The aim is to find, among 11 crystals of space group P-4m2 that contain nitrogen, one whose band gap comes to 1.260 eV, within 0.100 eV. I ran TPSS in VASP for one candidate at a time. The structures used here had already been relaxed with PBEsol.

I already had the mean atomic mass of each candidate. The list follows.

| candidate | mean atomic mass (u) |
|---|---|
| ScAlN2 | 24.99 |
| AlGa7N8 | 39.19 |
| AlPN2 | 21.49 |
| ScInN2 | 46.95 |
| Mn3NiN | 47.50 |
| GaAlN2 | 31.18 |
| In2AsN | 79.64 |
| CsYCdN2 | 72.45 |
| KYCdN2 | 53.69 |
| RbYCdN2 | 62.96 |
| AlBN2 | 16.45 |

Earlier results show that, among crystals of space group P-4m2 that contain nitrogen, a higher mean atomic mass mostly goes with a smaller band gap. This guided which candidate I tried next. The first candidate was GaAlN2. Its band gap came out as 2.814 eV. That is too high, so I moved to a crystal with a higher mean atomic mass: RbYCdN2, at 62.96 u. It gave 0.265 eV. The last two results place the target at a mean atomic mass of about 50.55 u on a straight line. Nearest among the remaining crystals is Mn3NiN (47.50 u), which gave 0.000 eV. Here Mn3NiN went the wrong way, contrary to the rule of thumb. Clearly more than the mean atomic mass matters, and I went on from there. To bring the value up, I turned to a crystal with a lower mean atomic mass. That was AlGa7N8, at 39.19 u, which gave 1.909 eV. A linear estimate from the last two results points to a mean atomic mass of about 42.02 u. Among those left, ScInN2 with 46.95 u comes closest, and its result was 1.251 eV. The value is close enough to 1.260 eV, so this crystal is the one I wanted, found after five runs.